I ask which of 10 crystals that contain gallium has a band gap of 2.78 eV, within 0.10 eV, and calculate the band gap for one candidate at a time with AM05 in VASP 6.6.1. Before these calculations I relaxed the crystal structures with a different method, r2SCAN.

Each candidate's mean atomic mass is given below. These values are known before the search starts.

| candidate | structure | mean atomic mass (u) |
|---|---|---|
| GaInN2 | R3m | 53 |
| LiGa2Pd | P4/mmm | 63 |
| LiGa2Pd | Pm-3m | 63 |
| Ga3In5Pt4 | P-43m | 130 |
| ScAl2GaO6 | Imm2 | 26 |
| AlGa2In2As5 | R3m | 77 |
| GaInCu2O4 | C2/m | 47 |
| Ga3Fe | P4_2/mnm | 66 |
| GaS | Pnnm | 51 |
| Ga2GeO5 | C2/c | 37 |

In earlier results for crystals that contain gallium, crystals with a higher mean atomic mass mostly had a smaller band gap. I rely on this when picking the next candidate.

A first calculation, for GaInCu2O4, gives a band gap of 0.56 eV.

The value falls short of the target. Next comes ScAl2GaO6, with a lower mean atomic mass of 26 u, and it gives 2.72 eV.

So this is the crystal the search was meant to find.